We're looking among 11 crystals with the wurtzite structure for one with a lattice parameter a of 3.074 Å, give or take 0.050 Å. Each candidate is calculated with r2SCAN in VASP 6.6.1, one after the other. We start with the mean atomic mass, which is known for all of them.

| candidate | mean atomic mass (u) |
|---|---|
| AuCl | 116.2 |
| PdTe | 117.0 |
| CuS | 47.8 |
| CuBr | 71.7 |
| CuO | 39.8 |
| CuCl | 49.5 |
| SiSn | 73.4 |
| CuF | 41.3 |
| CdSe | 95.7 |
| RhGe | 87.8 |
| CuI | 95.2 |

So for crystals with the wurtzite structure, the earlier results suggest a rule: when the mean atomic mass is higher, the lattice parameter a is mostly larger too. We use that to pick candidates.

We start with CuI, and its lattice parameter a comes out at 4.244 Å. The value is above the target, so we move to CuO, with its lower mean atomic mass of 39.8 u. It gives 3.099 Å. Since the result is within the tolerance of the target value, this is the crystal we wanted.